This search asks which pressure gives CuCl (zinc blende) a band gap of 0.69 eV, to within 0.02 eV. Each step is a PBE calculation in the unnamed code. Only the settings -2, -1, 0, 0.3, 0.7, 1.5, 3, 5, 7.5 and 10 GPa are available for calculation.

The search opens at 0 GPa with a result of 0.53 eV. Too low. To find the direction, we add a run at 3 GPa and obtain 0.63 eV. A linear estimate from the last two results points to about 4.80 GPa. We run the closest setting, 5 GPa, and get 0.69 eV. That meets the target of 0.69 eV within the tolerance, so no further runs are needed.